Question: at which biaxial strain in its plane does the film height of SnS2 (single layer) reach 2.88 Å, within 0.01 Å? Calculations with PBEsol+D3(BJ) in SIESTA are used to answer it. Only the following settings can be checked: 0, +1.5, +3 and +4.5 %.

At 0 %, the starting point, the result is 3.00 Å. Too high at the extreme setting means every candidate left lies on one side of it. The next run uses +1.5 % and returns 2.96 Å. From the last two points, a linear estimate places the target at about +4.5 %. The run at +4.5 %, the closest setting, returns 2.88 Å. The result meets the target (2.88 Å) within tolerance. Search complete.